### The biaxial strain in the (001) plane at which AlGa2Sb2As (Imm2) reaches a given mean nearest-neighbour distance

Target: a mean nearest-neighbour distance of 2.5604 Å for AlGa2Sb2As (Imm2), within 0.0010 Å. Variable: biaxial strain in the (001) plane. Method: r2SCAN in GPAW. Runs can be made only at -3, -2, -1 and 0 %. Settings in between cannot be run.

The search begins at 0 %, with a result of 2.5704 Å. Because stretching a crystal usually moves its atoms apart and the current value is too high, the next setting to try is -2 %. This yields 2.5507 Å. The last two runs define a straight line. It hits the target near -1.0 %. The run at -1 %, the nearest setting, gives 2.5605 Å. The result is close enough to the target 2.5604 Å. No further run is needed.